Biaxial strain in the (001) plane required for a given volume per atom of TaAl5CuMo (P4/mmm)

Target: a volume per atom of 14.361 Å³ for TaAl5CuMo (P4/mmm), within 0.030 Å³. Variable: biaxial strain in the (001) plane. Method: r2SCAN in GPAW. For this search, runs are limited to -3, -2, -1 and 0 %.

Starting point: 0 %, with a result of 15.041 Å³.

The current value is too high. Since stretching a crystal usually gives it more volume, the next run moves to −1 %, which gives 14.811 Å³.

By a linear estimate through the last two points, the target lies at about −3.0 %. The next run uses −3 % and yields 14.345 Å³.

With this result inside the tolerance of the target, the search is complete.